**Screening crystals of space group P3m1 by effective hole mass**

We have 10 crystals of space group P3m1. We want one whose effective hole mass is 1.343 mₑ, give or take 0.090 mₑ. Candidates are calculated one by one with rev-vdW-DF2 in Quantum ESPRESSO 7.5. The table shows the band gap for every candidate, taken from earlier calculations.

| candidate | band gap (eV) |
|---|---|
| CdSn3O4 | 0.78 |
| W4Te2Se3S3 | 0.44 |
| W2Mo2TeSe7 | 0.66 |
| MgPbS2 | 1.10 |
| AuBiNF | 0.60 |
| HfSnSeS3 | 0.50 |
| W4Se7S | 0.83 |
| Ca3SnCl8 | 2.50 |
| Ca3SnI8 | 2.08 |
| Ca3SnBr8 | 2.26 |

For crystals of space group P3m1, earlier results link band gap and effective hole mass. Where the band gap is larger, the effective hole mass is mostly larger too. That steers the search.

The first candidate is W2Mo2TeSe7. Its effective hole mass comes out at 1.486 mₑ. Too high. The next candidate should have a smaller band gap. We take AuBiNF (0.60 eV), which gives 1.381 mₑ. This is the crystal we were looking for.